The question is which of 12 crystals that contain indium reaches an effective electron mass of 0.36 mₑ within 0.01 mₑ. Calculations with r2SCAN in GPAW address one candidate at a time. Geometry relaxation was done separately, with PBE.

Previously calculated band gaps of the candidates are as follows.

| candidate | band gap (eV) |
|---|---|
| AlGa2In3As4P2 (C222) | 0.73 |
| AlInP2 (P-4m2) | 1.95 |
| Al3Ga2InP6 (P31m) | 1.88 |
| Ga3In3AsP5 (P3m1) | 0.48 |
| In2SeS (Pmn2_1) | 1.54 |
| Ga3In3As4P2 (C222) | 0.39 |
| InAlN2 (Cm) | 1.53 |
| GaInBi2O6 (P-6m2) | 1.61 |
| In2CdS4 (spinel) | 1.58 |
| InB2P3 (R3) | 0.67 |
| LuInO3 (R32) | 2.79 |
| GaInN2 (Cm) | 0.70 |

Among crystals that contain indium, a larger band gap mostly goes with a larger effective electron mass, according to earlier results. The search uses this. The search begins with GaInBi2O6, which gives 0.41 mₑ. Too high. Next is In2SeS, with the smaller band gap of 1.54 eV, giving 0.36 mₑ. This crystal is the one sought. Search complete.